Finding the pressure that gives Li2Se (antifluorite) a chosen lattice parameter a

At which pressure does the lattice parameter a of Li2Se (antifluorite) come to 5.75 Å, within 0.01 Å? Calculations with PW91 in VASP 6.6.1 give the answer. Calculations are available only at the following settings: 0, 1.5, 3 and 6 GPa.

A first calculation at 0 GPa yields 6.02 Å. At this point the result is too high. It is known that pressure usually shortens the lattice parameters. The search therefore continues with 3 GPa, and the value becomes 5.86 Å. A straight line through the last two runs reaches the target at about 5.1 GPa. The nearest setting available is 6 GPa, which gives 5.75 Å. With this result the target of 5.75 Å is met, and the search ends.